For MgBi2O5 (Cmcm), the pressure is changed until the volume per atom is 14.701 Å³, within 0.060 Å³. All runs are done with PET-MAD-S 1.6 in UPET. Only the values 0, 3, 6 and 9 GPa can be sampled in the calculations.

We start at 9 GPa. The result is 14.388 Å³. The value is too low at this point. We moved to 6 GPa, since pressure lowers the volume per atom. The new value is 14.731 Å³. This result lies close enough to the target of 14.701 Å³. The search stops after two runs.